Here is a search problem. Which of these 11 crystals that contain hafnium has a band gap of 1.34 eV to within 0.20 eV? We answer it with the unnamed code at the revPBE level, one candidate after another. The table below lists the volume per atom of each candidate, known from earlier calculations.

<table>
<tr><th>candidate</th><th>structure</th><th>volume per atom (Å³)</th></tr>
<tr><td>HfO2</td><td>P4_2/nmc</td><td>11.64</td></tr>
<tr><td>HfNb2Si6</td><td>C222</td><td>15.36</td></tr>
<tr><td>Sr2ZrHfO6</td><td>I4/m</td><td>14.35</td></tr>
<tr><td>BaHf2PbO6</td><td>P4/mmm</td><td>14.93</td></tr>
<tr><td>Zr3HfO8</td><td>P-4m2</td><td>11.75</td></tr>
<tr><td>HfO2</td><td>rutile</td><td>13.05</td></tr>
<tr><td>Zr3HfS8</td><td>P-4m2</td><td>21.16</td></tr>
<tr><td>KLaHf2S6</td><td>P4/mmm</td><td>24.97</td></tr>
<tr><td>HfN</td><td>rock salt</td><td>11.91</td></tr>
<tr><td>HfO2</td><td>Pbca</td><td>12.01</td></tr>
<tr><td>SrHfO3</td><td>I4/mcm</td><td>14.27</td></tr>
</table>

To choose the next candidate, we use a trend from earlier results for crystals that contain hafnium: where the volume per atom is larger, the band gap is mostly smaller.

Our first calculation is for HfN, and it gives a band gap of 0.00 eV.

Being below the target, the result points to a smaller volume per atom. For HfO2 (P4_2/nmc) (volume per atom 11.64 Å³), the calculation gave 4.72 eV.

That's above the target. Next is Zr3HfO8, whose volume per atom is larger at 11.75 Å³, and it gives 4.14 eV.

The search ends without finding a suitable crystal. By our rule and the values computed so far, the volume per atom should lie between 11.75 Å³ and 11.91 Å³, yet none of the remaining candidates falls there. The closest result was for HfN, which gave 0.00 eV.